Calculations with GPAW 26.7.0 at the GLLB-SC level were carried out candidate by candidate to find which of 10 crystals of two elements has an effective electron mass of 0.37 mₑ within 0.02 mₑ. The crystal structures used in these calculations had previously been relaxed at the PBE level.

Table entries below give the band gap of each candidate as known from earlier calculations.

| candidate | band gap (eV) |
|---|---|
| HfO2 (Pnma) | 8.3 |
| AgI (rock salt) | 1.3 |
| Hf3N4 (Fd-3m) | 2.5 |
| GeO2 (P4_12_12) | 6.1 |
| Sn3N4 (Fd-3m) | 1.0 |
| Si3N4 (Fd-3m) | 5.8 |
| Ge3N4 (Fd-3m) | 3.0 |
| TiO2 (P6_222) | 5.7 |
| GaP (wurtzite) | 2.1 |
| LiI (NiAs type) | 7.0 |

The choice among the candidates is guided by earlier results for crystals of two elements, in which a larger band gap mostly came with a larger effective electron mass.

Calculated first, HfO2 has an effective electron mass of 0.64 mₑ.

Being too high, this led us to a candidate with a smaller band gap, namely GeO2 (6.1 eV), for which the calculation gives 0.54 mₑ.

On a linear estimate, the target should be met at a band gap near 2.4 eV. Hf3N4, with a band gap of 2.5 eV, is the nearest of the remaining crystals and gives 0.37 mₑ.

As this value agrees with 0.37 mₑ within the tolerance, this is the crystal sought, and the search ends here.